Among 12 crystals of space group R-3m, we look for a linear thermal expansion coefficient at 300 K of 11.28 ×10⁻⁶/K, within 0.70 ×10⁻⁶/K. Calculations with PBEsol in VASP test the candidates one after another. Below is the Debye temperature of each candidate, taken from earlier calculations.

```
candidate  elastic Debye temperature (K)
LiYS2                                380
LiInSe2                              280
As                                   305
TiTaC2                               704
SiSn                                 237
K4CdBi2                              115
MgZnO2                               631
KLaTe2                               177
NaBiSe2                              211
KYO2                                 472
RbLuSe2                              222
Cu                                   373
```

Earlier results for crystals of space group R-3m show a trend. Those with a higher Debye temperature mostly have a smaller linear thermal expansion coefficient at 300 K. This guides the choice.

The first candidate is RbLuSe2. Its linear thermal expansion coefficient at 300 K comes out at 15.59 ×10⁻⁶/K. The value is above the target. Next is As, with a higher Debye temperature of 305 K. It gives 11.37 ×10⁻⁶/K. This is within the tolerance. It is the crystal we were looking for.